Debye temperature of Al7Ni5Pt2 (P2/m) as a function of share of Ni replaced by Co

Target for Al7Ni5Pt2 (P2/m): Debye temperature of 335.31 K, tolerance 6.00 K. The setting varied is share of Ni replaced by Co. Calculations use SevenNet-l3i5 in SevenNet. Runs are possible only at 0, 60, 80 and 100 %.

Run 1: 80 %, result 347.65 K.

Above target. One run does not show which way to go, so 60 % is tried next: 319.15 K. Result of the search: no setting fits. The neighbours 60 % and 80 % bracket 335.31 K, but both lie outside the tolerance. Closest is 80 % with 347.65 K. A straight line through both results crosses 335.31 K at roughly 71 %.